Calculations with PBE+D3(BJ) in CP2K 2026.2 were used to locate the biaxial strain in the (001) plane at which the band gap of AlGaCu2O4 (C2/m) came to 1.207 eV, within 0.005 eV. All calculations used structures previously relaxed with PBE. Only the settings -1.5, -1, -0.5 and 0 % were available for the calculations.

The first run, at 0 %, gave 1.172 eV. An extreme setting was used first, and its result was too low. This left settings on one side only. Of these, −0.5 % was calculated next, with a result of 1.210 eV. With this value within the tolerance, the search ended.